We searched among 13 crystals of space group P-4m2 that contain phosphorus for one with a lattice parameter a of 3.6812 Å, within 0.0300 Å, calculating the lattice parameter a with WC in SIESTA for one candidate at a time. The mean atomic mass of each candidate is already known and is listed in the following table.

| candidate | mean atomic mass (u) |
|---|---|
| In4Sb3P | 106.9 |
| AlInSbP | 73.6 |
| In2AsP | 83.9 |
| Li2HfCoP2 | 52.2 |
| Ga3CuP2Te2 | 73.7 |
| Ga3CuP2Se2 | 61.6 |
| Li2MnCoP2 | 31.6 |
| In2SbP | 95.6 |
| GaInP2 | 61.6 |
| In2PN | 68.7 |
| Li2CrCoP2 | 31.1 |
| GaAlP2 | 39.7 |
| Li2FeCoP2 | 31.8 |

The choice of candidates was guided by earlier results for crystals of space group P-4m2 that contain phosphorus, in which a higher mean atomic mass mostly goes together with a larger lattice parameter a. The first candidate, In2PN, gives a lattice parameter a of 3.8769 Å. As the value lies above the target, the search continued with Li2HfCoP2, which has a lower mean atomic mass of 52.2 u and gives 3.8178 Å. This is above the target, so we turned to a crystal with a lower mean atomic mass, namely GaAlP2 (39.7 u), which gives 3.8808 Å. Contrary to the rule of thumb, the result for GaAlP2 moved away from the target, indicating that the mean atomic mass is not the sole factor, and the search continued with the remaining candidates. As the value lies above the target, the search continued with Li2CrCoP2, which has a lower mean atomic mass of 31.1 u and gives 3.6818 Å. This candidate is accordingly the crystal in question, which brought the search to an end.